In this section, the biaxial strain in the (001) plane was sought at which the maximum zone-centre phonon frequency without LO shift of BaYSe2F (P4/mmm) reached 412.4 cm⁻¹ to within 1.0 cm⁻¹. The runs were made with r2SCAN in the unnamed plane-wave code. Calculations could be performed at -3, -2, -1 and 0 %, and at these settings alone.

A first run was made at −1 %. It gave 419.4 cm⁻¹. The value was too high. Since one run alone did not indicate the direction, a second one followed at −2 %, giving 415.1 cm⁻¹. By a linear estimate through the last two points, the target lay at about −2.6 %. At −3 %, the nearest setting that could be used, the result was 410.2 cm⁻¹. No setting met the tolerance. The target of 412.4 cm⁻¹ fell between the results for the adjacent settings −3 % and −2 %, of which −3 % came closer with 410.2 cm⁻¹. Linear interpolation placed the target at about −2.6 %.